At which biaxial strain in the (0001) plane does the band gap of Mo2SeS3 (P3m1) reach 0.470 eV, within 0.030 eV? Calculations with LDA in SIESTA answer this. All crystal structures had been relaxed with PBE+D3(BJ) before these calculations. The calculations are limited to -3, -1.5, 0, +1.5 and +3 %.

A first calculation at 0 % yields 0.648 eV. The value is too high. With only one point, the direction is unclear, so we try +1.5 %, which gives 0.476 eV. The target, 0.470 eV, is met within tolerance, and the search ends.